Selection of crystals with the half-Heusler structure with a given longitudinal speed of sound

The aim is to find, among 10 crystals with the half-Heusler structure, one with a longitudinal speed of sound of 4.942 km/s within 0.060 km/s. Candidates are calculated one after the other with vdW-DF-cx in SIESTA.

The mean nearest-neighbour distance of each candidate, known from earlier calculations, is listed below.

| candidate | mean nearest-neighbour distance (Å) |
|---|---|
| ScPdAs | 2.639 |
| CaMgGe | 2.927 |
| ScPdP | 2.580 |
| HfPtSi | 2.626 |
| HfNiGe | 2.521 |
| LiMgSb | 2.777 |
| SrMgGe | 3.036 |
| LiMgAl | 2.760 |
| HfNiSi | 2.491 |
| LiCdBi | 2.951 |

Earlier results for crystals with the half-Heusler structure show that those with a larger mean nearest-neighbour distance mostly have a lower longitudinal speed of sound. This trend guides the choice of candidates.

The first candidate is LiMgSb, with a longitudinal speed of sound of 4.076 km/s.

The value is too low, so we turn to ScPdP, whose mean nearest-neighbour distance is smaller at 2.580 Å. Its result is 5.680 km/s.

A linear estimate from the last two results places the target near a mean nearest-neighbour distance of 2.671 Å. The closest remaining candidate is ScPdAs, at 2.639 Å, with 4.948 km/s.

This result lies within the tolerance, so this crystal is the one looked for.